Which of 14 crystals of space group P4/mmm has a transverse speed of sound of 1.86 km/s, within 0.08 km/s? The transverse speed of sound is calculated with PET-OMat-S in UPET, one candidate at a time.

Previously calculated mean nearest-neighbour distance per candidate:

| candidate | mean nearest-neighbour distance (Å) |
|---|---|
| TiNbCo6 | 2.5346 |
| BaPd2Bi2 | 2.9891 |
| VAl2Fe4W | 2.4950 |
| Cr3Re | 2.5368 |
| Pb4TeSe2S | 3.0472 |
| AlFe5Si4 | 2.3722 |
| MnCd2 | 2.8029 |
| TiTaAg2 | 2.8452 |
| Al2NiRh | 2.5355 |
| Ti3Co | 2.6458 |
| VNi2RuSi8 | 2.3786 |
| NaLaSn2S6 | 2.7176 |
| CsLaSn2S6 | 2.7314 |
| NbZn2Ni9 | 2.5262 |

Past results for crystals of space group P4/mmm: where the mean nearest-neighbour distance is larger, the transverse speed of sound is mostly lower. Choosing candidates on that basis.

Run 1: BaPd2Bi2, with a transverse speed of sound of 1.31 km/s. Result below target. Next candidate MnCd2, whose mean nearest-neighbour distance of 2.8029 Å is smaller. It gives 1.83 km/s. This is the crystal sought (target 1.86 km/s). Search stopped after two runs.